Looking among crystals of space group C2 for a set maximum zone-centre phonon frequency without LO shift

Of 12 crystals of space group C2, one is sought whose maximum zone-centre phonon frequency without LO shift is 825.0 cm⁻¹, within 30.0 cm⁻¹. Runs use PET-OMat-S in UPET 0.3.1, one candidate after another. Known in advance for every candidate is its mean atomic mass, given here.

```
candidate	mean atomic mass (u)
InAu10Bi	191
Ga4FeAgSe8	77
HfWSi2Ge2	94
ZrWSi2Ge2	79
V4Pd5Pt3	110
Nb4AsP3	67
Hf3Ge3N8	62
Sn9Pb	128
Ga2Cu2Te3S	85
V2FeAuO7	42
Ta3SiGe5	104
Si3Pb3N8	58
```

Among crystals of space group C2, a higher mean atomic mass has mostly gone with a lower maximum zone-centre phonon frequency without LO shift in earlier results. The search uses this as a guide, within crystals of space group C2.

First candidate: HfWSi2Ge2. It gives 371.6 cm⁻¹. The result falls short. Choosing a lower mean atomic mass leads to V2FeAuO7 (42 u), which gives 859.9 cm⁻¹. A straight line through the two latest results meets the target at a mean atomic mass of about 46 u. Si3Pb3N8 (58 u) is the nearest still untried, and it gives 889.2 cm⁻¹. For Si3Pb3N8, the result moved away from the target rather than towards it. Mean atomic mass is therefore not the whole story. The search continues. Since the value is too high, Nb4AsP3 is chosen for its higher mean atomic mass of 67 u. Its result is 379.2 cm⁻¹. On a linear estimate the target needs a mean atomic mass of about 59 u. Among the remaining candidates, Hf3Ge3N8 is closest at 62 u. Its result is 831.0 cm⁻¹. Having found the crystal that meets the target, the search stops after five runs.